The task is set for ZnTe (zinc blende). At which biaxial strain in the (111) plane does its phonon-limited hole mobility at 300 K in the strained plane come to 229.4 cm²/(V s), within 5.0 cm²/(V s)? Calculations with PBEsol in Quantum ESPRESSO are used to answer this. The mobility also draws on other calculations: HSE06 bands from VASP, and GGA electron–phonon couplings from Quantum ESPRESSO. Only the settings -0.5, 0, +0.5 and +1 % are available for runs.

The starting point is +0.5 %. There, 141.2 cm²/(V s) is found.

Too low a value is obtained. One run does not show the direction. A second run is therefore made at −0.5 %, with 228.8 cm²/(V s). With this, the tolerance is met after two runs. No further runs are made.